## Finding the share of O replaced by N that gives Mg2ZrO4 (I-42d) a target maximum gap near the Fermi level

This workflow looks for the share of O replaced by N that brings the maximum gap near the Fermi level of Mg2ZrO4 (I-42d) to 2.09 eV, with a tolerance of 0.02 eV. The calculations use r2SCAN in the unnamed code. The set of settings for which runs can be carried out is fixed to 0, 3.12, 6.25 and 12.5 %.

The first run, at 0 %, gives 4.35 eV.
The first run used the setting at one end of the available range, and its result was too high. Only settings on one side of it remain, so the next run uses 6.25 %, which gives 2.04 eV.
Since the results at 0 % and 6.25 % lie on either side of the target, the next run is placed between them, at 3.12 %. It gives 2.09 eV.
This value matches 2.09 eV within the tolerance, which ends the search.